### Search over biaxial strain in the (0001) plane for a target maximum zone-centre phonon frequency without LO shift of WMoTe2Se2 (P3m1)

The question addressed is at which biaxial strain in the (0001) plane the maximum zone-centre phonon frequency without LO shift of WMoTe2Se2 (P3m1) reaches 315 cm⁻¹, within 1 cm⁻¹. This is answered by rVV10 calculations in the unnamed plane-wave code. Runs are possible at 0, +0.75, +1.5 and +2.25 % and at no other settings.

A first run was made at +1.5 %, giving 311 cm⁻¹.

This value is too low, and from a single run the direction of the correction cannot be told, so a second run was made at 0 %. It gave 317 cm⁻¹.

A straight line through the last two runs reaches the target at about +0.50 %. The nearest available setting, +0.75 %, was run next and gave 314 cm⁻¹.

The value is accepted, since it falls within the tolerance of the target. The search ends after three runs.

All runs described above are listed below in the order in which they were carried out.

\begin{tabular}{lr}
\hline
strain (\%) & max. phonon at Γ, no LO shift (cm⁻¹) \\
\hline
1.5 & 311 \\
0 & 317 \\
0.75 & 314 \\
\hline
\end{tabular}